We have 11 crystals that contain nitrogen and want one with a band gap of 1.032 eV, give or take 0.200 eV. The band gap is calculated with HSE06+D3(BJ), using VASP, for one crystal at a time. The crystal structures were relaxed beforehand with a different method, PBEsol. The mean atomic mass of all candidates is known beforehand and is given in the table.

```
candidate    structure  mean atomic mass (u)
AlN          rock salt                  20.5
Ge3N4           P6_3/m                  39.1
GaInN2            P3m1                  53.1
GeSnN2            Ima2                  54.8
InN        zinc blende                  64.4
B2AsN            P-4m2                  27.6
InAlN2           P-4m2                  42.5
AlIn2SbN2         P3m1                  67.7
B4As3N           P-43m                  35.3
AlN           P6_3/mmc                  20.5
SiGeN2O             Cm                  28.9
```

Among crystals that contain nitrogen, a higher mean atomic mass has mostly gone with a smaller band gap in earlier results. This tells us where to look first.

1. We start with AlIn2SbN2. Its band gap is 0.000 eV.
2. We fell short, so next comes InN, whose mean atomic mass of 64.4 u is lower. Its result is 0.534 eV.
3. Too low. We therefore choose GeSnN2, with a lower mean atomic mass of 54.8 u, and obtain 1.125 eV.

This crystal is the one we were looking for, since its result lies within the tolerance of the target.